We want to find the pressure at which BaZrAl2O6 (R32) has a density of 5.78 g/cm³, within 0.01 g/cm³. To find it, we use calculations with MACE-MPA-0, carried out in MACE 0.3.16. Calculations are available only at the following settings: 0, 2, 4 and 6 GPa.

The first run, at 2 GPa, gives 5.66 g/cm³. The value so far is too low. Since pressure raises the density, the next setting should lie on the side this indicates, so we try 6 GPa. It gives 5.78 g/cm³. With this, the target of 5.78 g/cm³ is met within the tolerance, and the search is complete.